Calculations with PET-OMAD-S in UPET were made, one candidate at a time, to find which of 11 crystals of space group P3m1 reached a maximum zone-centre phonon frequency without LO shift of 649.5 cm⁻¹, within 40.0 cm⁻¹.

Earlier calculations had provided the volume per atom for every candidate. These values are given in the following table.

| candidate | volume per atom (Å³) |
|---|---|
| Ge2SnPb3C2 | 22.67 |
| AlIn4BAs6 | 24.91 |
| PdPtPbSb | 20.99 |
| Al2GaBN4 | 9.60 |
| SrAlSiH | 18.37 |
| MgSiAs2 | 23.90 |
| AgInTe2 | 33.37 |
| YGaBN3 | 11.54 |
| Hf2NbC2N | 11.57 |
| ZrHf2C2N | 12.11 |
| Ge3Sn | 25.57 |

For crystals of space group P3m1, a larger volume per atom had mostly coincided with a lower maximum zone-centre phonon frequency without LO shift in earlier results, so candidates were selected with this in mind.

1. First, Al2GaBN4 was calculated, with a result of 1099.0 cm⁻¹.
2. This was too high, so a crystal with a larger volume per atom was tried next: PdPtPbSb, with a volume per atom of 20.99 Å³. It gave 188.4 cm⁻¹.
3. The value fell short of the target, and Hf2NbC2N, whose volume per atom of 11.57 Å³ was smaller, was calculated next. It gave 644.4 cm⁻¹.

This crystal therefore matched the target of 649.5 cm⁻¹, and the search was complete after three runs.